The aim here is to find which of 13 crystals that contain tantalum has a maximum zone-centre phonon frequency without LO shift of 866.6 cm⁻¹ within 20.0 cm⁻¹, calculating the maximum zone-centre phonon frequency without LO shift with PET-OMat-S in UPET 0.3.1 for one candidate at a time. Known values of the mean atomic mass for all candidates are collected in the following table.

```
candidate   structure  mean atomic mass (u)
Ta3V3N4          P4mm                 75.17
SrCaTaAlO6      F-43m                 43.16
TiTaVN3          Imm2                 53.63
TaCu3Se4        I-42m                 85.93
TiTaSiGe       Pmn2_1                 82.38
TiTa2Nb2N5      P-6m2                 66.56
TaMo7            P2/m                106.57
TaWO5            Amm2                 63.54
TaNbN            P3m1                 95.95
TaNbMo           P3m1                123.27
TiTaMoP3         P3m1                 69.61
Ta2NbMo2C5     I4/mmm                 70.68
TaMoN             R3m                 96.97
```

Earlier results for crystals that contain tantalum show that those with a higher mean atomic mass mostly have a lower maximum zone-centre phonon frequency without LO shift, and this guided the choice of candidates.

For TaMo7, the first candidate, the calculated maximum zone-centre phonon frequency without LO shift is 249.7 cm⁻¹. Since the result lies below the target, the next candidate has a lower mean atomic mass. It is SrCaTaAlO6, at 43.16 u, and it gives 860.1 cm⁻¹. The value is close enough to 866.6 cm⁻¹ to identify this crystal as the one sought, after two runs.